The aim here is to find the biaxial strain in the (0001) plane at which WSeS (P6_3mc) has a mean nearest-neighbour distance of 2.4622 Å, give or take 0.0010 Å, using calculations with r2SCAN+D3(BJ) in GPAW 26.7.0. Any answer has to come from a short list, since runs are available at -1, 0, +1 and +2 % and nowhere in between.

A first calculation at 0 % comes out at 2.4479 Å. So far the value is too low. Since stretching a crystal usually moves its atoms apart, the next setting to try is +1 %, which gives 2.4550 Å.

Drawing a straight line through the two most recent results puts the target near +2.0 %. We run at +2 %, the closest setting on offer, and get 2.4625 Å. Close enough to the target of 2.4622 Å, that result ends the search.